The task is to find, among 13 crystals that contain calcium, one whose longitudinal speed of sound is 9.51 km/s within 0.20 km/s. The longitudinal speed of sound comes from LDA calculations in Quantum ESPRESSO 7.5, run for one candidate at a time.

Earlier calculations already provide the volume per atom of all candidates:

```
candidate         structure  volume per atom (Å³)
Ca4SeO3               Pm-3m                16.401
Ca2SiGeO6             Fm-3m                 9.478
CsCaCl3    cubic perovskite                28.845
CaF2               fluorite                12.586
CaSe              rock salt                24.272
Ca4Se3O               Pm-3m                21.979
CaTlCl3    cubic perovskite                27.695
RbCaCl3    cubic perovskite                28.358
SrCaS2               P4/mmm                23.749
CaO               rock salt                13.057
Ca2PCl                 R-3m                23.336
CaCl2              fluorite                23.066
CaSiO3     cubic perovskite                 8.859
```

For crystals that contain calcium, earlier results link a larger volume per atom to a lower longitudinal speed of sound in most cases. This is used to pick the next candidate. For CaCl2, the first candidate, the result is 5.25 km/s. That is too low, so the next pick has a smaller volume per atom: CaSiO3, with 8.859 Å³. It gives 10.53 km/s. Drawing a straight line through the last two results gives a volume per atom of roughly 11.604 Å³. The closest remaining match is CaF2 at 12.586 Å³, with a result of 6.93 km/s. Linearly, the last two results point to a volume per atom near 9.915 Å³. The next candidate is Ca2SiGeO6, whose volume per atom of 9.478 Å³ is nearest, and it gives 9.43 km/s. With this result inside the tolerance, the search is complete after four runs.